Tuning of CdSnSe2 (single layer) toward a target mean nearest-neighbour distance by means of the strain along a shortest lattice vector under uniaxial stress

For CdSnSe2 (single layer), the strain along a shortest lattice vector under uniaxial stress is sought at which a mean nearest-neighbour distance of 2.6353 Å is obtained, with a tolerance of 0.0009 Å. All runs were carried out with r2SCAN in VASP. Runs can be carried out at 0, +0.75, +1.5 and +3 % and at no other settings.

Starting at 0 %, the calculation yields 2.6287 Å.
It is known that stretching a crystal usually moves its atoms apart. With the value so far too low, +1.5 % was therefore calculated next, giving 2.6330 Å.
The straight line through the two latest values crosses the target at roughly +2.30 %. Accordingly, +3 % is chosen as the nearest available setting, and 2.6374 Å is obtained.
Neither +1.5 % nor +3 % gives a result within the tolerance of the target, although these neighbouring settings bracket 2.6353 Å. The closest result is that of +3 %, 2.6374 Å. By linear interpolation, the target would be reached at about +2.28 %.